The question here is which biaxial strain in the (001) plane brings the volume per atom of MgZn5O6 (Cm) to 12.40 Å³ within 0.02 Å³, and we address it with PBE in VASP. Runs were possible at -1.6, -0.8, 0, +0.8 and +1.6 % and at no other settings, which limits the question to these points.

The search opens with a run at -0.8 %, which gives 12.28 Å³. The value so far was too low. Because stretching a crystal usually gives it more volume, the next run used 0 %, which gave 12.37 Å³. The last step went the right way but not far enough, so the next run is at +1.6 %, further on. It gives 12.54 Å³. Because the target lies between the results for 0 % and +1.6 %, we place the next run at +0.8 %, which gives 12.45 Å³. No setting reached the target. The neighbouring settings 0 % and +0.8 % bracket 12.40 Å³, but neither result falls within the tolerance. The closer of the two is 0 %, at 12.37 Å³, and a straight line between the two results reaches the target at about +0.30 %.